Which of the crystals of space group Pmn2_1 has the wanted effective hole mass

This entry searches 9 crystals of space group Pmn2_1 for an effective hole mass of 0.901 mₑ, within 0.040 mₑ. Each candidate is calculated in turn with PBE+D3(BJ) in GPAW.

The table lists the band gap of each candidate, taken from earlier calculations.

| candidate | band gap (eV) |
|---|---|
| PbO | 1.7 |
| AlAuSe2 | 0.4 |
| W2Se3S | 0.8 |
| In4Se3S | 0.5 |
| AlHO2 | 5.9 |
| GaInSe2 | 0.5 |
| BiSbS2Br2 | 1.7 |
| Al2SbAs | 0.9 |
| AlGaSe3 | 0.6 |

Among crystals of space group Pmn2_1, those with a larger band gap mostly have a larger effective hole mass. The search uses this as a guide.

1. Starting with PbO gives 3.199 mₑ.
2. The result is above the target. The next candidate should have a smaller band gap. AlAuSe2, at 0.4 eV, gives 0.258 mₑ.
3. By a straight line through the last two results, the target lies at a band gap of about 0.7 eV. Among those not yet calculated, AlGaSe3 is closest, with 0.6 eV. Its result is 0.915 mₑ.

The search ends with this crystal, after three runs. Its result is within the tolerance.